In this exercise we ask at which strain along [111] under uniaxial stress the mean nearest-neighbour distance of Li2Te (antifluorite) reaches 2.7953 Å, within 0.0006 Å. We answer it with PBEsol calculations in Quantum ESPRESSO. Keep in mind that results can be obtained for -1.2, 0, +1.2 and +2.4 % only, so those are the settings we can check.

We start at +1.2 %. The result is 2.7936 Å. So far the result is too low. Here it helps that stretching a crystal usually moves its atoms apart. Following that, we move to +2.4 %, which gives 2.7952 Å. We are within the tolerance now, and the search stops.